# Setting the biaxial strain in the (100) plane for a given in-plane stress of SiGeO4 (P-42_1m)

For SiGeO4 (P-42_1m), the biaxial strain in the (100) plane is to be found at which the in-plane stress comes to −4.68 GPa, with a tolerance of 0.90 GPa. The runs are done with rigid-ion Morse in LAMMPS. Only the settings -1.6, -0.8, +0.8 and +1.6 % can be used for the runs.

First, +1.6 % is tried. This gives 8.80 GPa.

It is known that more stretching needs more tensile stress. With the current value too high, the search was therefore moved to +0.8 %, which gave 4.53 GPa.

A straight line through the last two runs reaches the target at about −0.93 %. The nearest available setting, −0.8 %, gives −4.74 GPa.

The result lies close enough to the target, and no further runs are needed. In total, three runs were made.